Using PBEsol in VASP, we look for the biaxial strain in the (10-10) plane at which MnTe (wurtzite) reaches a mean nearest-neighbour distance of 2.716 Å, allowing a deviation of 0.001 Å. The calculations can only be run at the following settings: -2, -1, 0, +1 and +2 %.

At 0 %, the starting point, the result is 2.708 Å.

Our current result is too low. We know from physics that stretching a crystal usually moves its atoms apart. This points to +2 % as the next setting, and the calculation gives 2.716 Å. With this value inside the tolerance, the search is complete after two runs.